At what biaxial strain in the (001) plane does the lattice thermal conductivity at 300 K of La2TeO2 (I4/mmm) come to 3.86 W/(m K), within 0.20 W/(m K)? Calculations with PBEsol in VASP answer this. The available settings are limited to 0, +1.5, +3 and +4.5 %.

Starting at 0 %, the result is 8.09 W/(m K). The value from the first run, made at one end of the range of settings, is too high. The remaining candidates all lie on one side of it. Taking +3 % next, we get 5.29 W/(m K).

A straight line through the last two runs reaches the target at about +4.5 %. The nearest setting available is +4.5 %, which gives 3.93 W/(m K). This lies within the tolerance around the target of 3.86 W/(m K), and the search stops after three runs.